**Tuning the volume per atom of TiCoNiSi6 (P3m1) by strain along [11-20] under uniaxial stress**

Calculations with PBE in VASP 6.6.1 were used to determine the strain along [11-20] under uniaxial stress for which TiCoNiSi6 (P3m1) reaches a volume per atom of 14.279 Å³, within 0.008 Å³. Calculations are available only at -1, 0, +1 and +2 %, so the answer is limited to these settings.

Starting at +2 %, we obtain 14.336 Å³.

The value so far is too high, and since stretching a crystal usually gives it more volume, the next run moved to 0 %, which gave 14.234 Å³.

By a linear estimate from the last two results the target lies near +0.9 %, so the next run was at +1 %, the closest available, giving 14.281 Å³.

That is close enough to the target, 14.279 Å³, and the search stops here after three runs.